Screening point defects in crystals that contain oxygen for a set value of substitution energy

Which of 11 point defects in crystals that contain oxygen has a substitution energy of 4.0 eV, within 0.4 eV? The substitution energy is calculated with MACE-MPA-0 in MACE, one candidate at a time.

Earlier calculations give the change in volume per atom for every candidate. The values are as follows.

| candidate | crystal structure | defect | change in volume (%) |
|---|---|---|---|
| Zr3O | R-3c | P-doped, cell of 32 atoms | 1.8 |
| Ga3InO6 | R3 | Sc-doped, cell of 40 atoms | -0.6 |
| GeSn3O8 | Cmmm | Al-doped, cell of 24 atoms | -3.8 |
| LiNbO3 | R3c | B-doped, cell of 40 atoms | -2.3 |
| ZnAl2O4 | spinel | Se-doped, cell of 28 atoms | 5.4 |
| Cu2O | Cmme | N-doped, +2.4% biaxial strain in the (110) plane, cell of 24 atoms | -0.1 |
| AlGa3O6 | R3 | Cd-doped, cell of 40 atoms | 3.8 |
| Li3TaO4 | C2/c | S-doped, cell of 32 atoms | 6.2 |
| In2CdO4 | spinel | Sb-doped, cell of 28 atoms | 1.4 |
| Ba2LaTaCu2O8 | P4/mmm | In-doped, cell of 28 atoms | 3.0 |
| Sr2HfTiO6 | I4/m | P-doped, cell of 40 atoms | 4.1 |

For point defects in crystals that contain oxygen, earlier results indicate that the substitution energy is mostly higher where the change in volume per atom is larger. This serves as a guide.

1. The first candidate is Sc-doped Ga3InO6. Its substitution energy comes out as -4.8 eV.
2. Since the value is too low, the search moves to a larger change in volume per atom. S-doped Li3TaO4, with 6.2 %, gives 4.2 eV.

This crystal fulfils the condition. The search ends after two runs.